**Finding the biaxial strain in the (010) plane that gives ZrTi3Si2Ge2 (Pm) a target density**

Runs with PBE in VASP 6.6.1 are to find the biaxial strain in the (010) plane at which the density of ZrTi3Si2Ge2 (Pm) is 5.59 g/cm³, within 0.01 g/cm³. The settings are limited to -1.6, -0.8, 0, +0.8 and +1.6 %.

Start at +1.6 %, giving 5.44 g/cm³. So far the value is too low. It is known that stretching a crystal usually lowers its density, so the next run uses +0.8 % and gives 5.49 g/cm³. A straight line through the last two runs reaches the target near −0.80 %. The nearest available setting is −0.8 %, which gives 5.61 g/cm³. The results at −0.8 % and +0.8 % straddle the target. 0 % lies between and gives 5.55 g/cm³. No match. The target of 5.59 g/cm³ sits between the results for the adjacent settings −0.8 % and 0 %, both outside tolerance. −0.8 % is closest with 5.61 g/cm³. A straight line between the two results meets the target at roughly −0.53 %.